At what biaxial strain in the (010) plane does the density of ZrHfCo4Si4 (C2/m) reach 7.46 g/cm³, within 0.02 g/cm³? Calculations with MACE-MPA-0 in MACE 0.3.16 answer this. Only -1, 0, +1 and +2 % are open to calculation.

At 0 %, the result is 7.58 g/cm³. The result is too high, and stretching a crystal usually lowers its density. So +2 % is the next setting. It yields 7.41 g/cm³. A linear estimate from the last two points gives about +1.4 %. We run the closest available setting, +1 %, and get 7.49 g/cm³. +1 % and +2 % are neighbours, and the target of 7.46 g/cm³ falls between their results. Neither is close enough. The better of the two is +1 %, at 7.49 g/cm³. Between them, a straight line crosses 7.46 g/cm³ at about +1.4 %.

The following table gathers the runs above in the order made.

| strain (%) | density (g/cm³) |
|---|---|
| 0 | 7.58 |
| 2 | 7.41 |
| 1 | 7.49 |